We searched for the pressure at which Ti3Co3SiGe2 (P-6) had a density of 7.42 g/cm³, allowing a deviation of 0.02 g/cm³. All runs used PET-OMAD-S in UPET 0.3.1. We restricted ourselves to 0, 4, 8 and 12 GPa, because no calculations could be carried out at any other setting.

At 0 GPa, the first calculation gave 7.00 g/cm³. At this point the value was too low. We knew that pressure raises the density, so we chose 8 GPa as the next setting, on the side that this pointed to. It gave 7.29 g/cm³. A straight line through the last two runs reached the target at about 11.6 GPa. The nearest setting available was 12 GPa, which gave 7.43 g/cm³. That result fell within the tolerance of the target, and we ended the search after three runs.

The table below lists all the runs described above, in the order in which they were made.

| pressure (GPa) | density (g/cm³) |
|---|---|
| 0 | 7.00 |
| 8 | 7.29 |
| 12 | 7.43 |